### What biaxial strain in the (0001) plane gives InCuO2 (R-3m) the density we want?

The question here is which biaxial strain in the (0001) plane brings the density of InCuO2 (R-3m) to 6.144 g/cm³, within 0.009 g/cm³. We answer it with PBE calculations in the unnamed plane-wave code. Runs are possible at 0, +0.75, +1.5 and +2.25 %, and at no other settings.

The first run, at +1.5 %, gives 6.013 g/cm³. With the current value too low, we can use a simple physical fact. Stretching a crystal usually lowers its density. Following this, the search moves to 0 % and obtains 6.138 g/cm³. That is close enough, and the search ends.